The ionisation energy was to come to 4.72 eV, within 0.10 eV, for one of 12 films with (10-10) faces that contain oxygen. The candidates were calculated singly with PBEsol in Quantum ESPRESSO 7.5.

The table below lists the mean nearest-neighbour distance of each candidate, taken from earlier calculations.

<table>
<tr><th>candidate</th><th>crystal structure</th><th>film</th><th>mean nearest-neighbour distance (Å)</th></tr>
<tr><td>BeO(10-10)</td><td>wurtzite</td><td>9.3 Å</td><td>1.5865</td></tr>
<tr><td>ZnO(10-10)</td><td>wurtzite</td><td>5.6 Å</td><td>1.8747</td></tr>
<tr><td>GaInCu2O4(10-10)</td><td>P-3m1</td><td>13.6 Å</td><td>1.8894</td></tr>
<tr><td>Al2GaInO6(10-10)</td><td>P-3m1</td><td>11.0 Å</td><td>1.8929</td></tr>
<tr><td>LaScO3(10-10)</td><td>P6_3/mmc</td><td>6.5 Å</td><td>2.0870</td></tr>
<tr><td>MgZn5O6(10-10)</td><td>P31m</td><td>14.6 Å</td><td>1.9396</td></tr>
<tr><td>AlInCu2O4(10-10)</td><td>P-3m1</td><td>8.0 Å</td><td>1.8791</td></tr>
<tr><td>CaMgO2(10-10)</td><td>R-3m</td><td>4.6 Å</td><td>2.0339</td></tr>
<tr><td>SiO2(10-10)</td><td>P3_121</td><td>5.7 Å</td><td>1.5888</td></tr>
<tr><td>ScGaO3(10-10)</td><td>P6_3/mmc</td><td>5.7 Å</td><td>1.9392</td></tr>
<tr><td>RhAgO2(10-10)</td><td>P6_3/mmc</td><td>13.2 Å</td><td>2.0296</td></tr>
<tr><td>Mg2ZnO3(10-10)</td><td>P-3m1</td><td>5.2 Å</td><td>1.9595</td></tr>
</table>

Previous results for films with (10-10) faces that contain oxygen indicated that the ionisation energy mostly fell as the mean nearest-neighbour distance rose, those with a larger mean nearest-neighbour distance having a lower ionisation energy. The search followed this. The calculation for ZnO(10-10), taken first, gave 5.90 eV. The result was too high. Next came RhAgO2(10-10), with a larger mean nearest-neighbour distance of 2.0296 Å, which gave 4.73 eV. This crystal met the target within the tolerance, so the search ended here.